### Search over biaxial strain in the (0001) plane for a target density of WC (P6_3mc)

Target: a density of 12.892 g/cm³ (within 0.020 g/cm³) for WC (P6_3mc). The biaxial strain in the (0001) plane is varied and each setting is calculated with PBEsol in GPAW 26.7.0. The entries for this crystal cover -2, -1, 0, +1 and +2 % and no other settings.

The search begins at 0 % with a result of 13.093 g/cm³. The last result is too high. As stretching a crystal usually lowers its density, the next candidate is +1 %, whose run gives 12.983 g/cm³. A linear estimate through the last two points gives about +1.8 %, so the next run is at +2 %. It yields 12.888 g/cm³. With this run the target of 12.892 g/cm³ is reached within the tolerance, after three runs in all.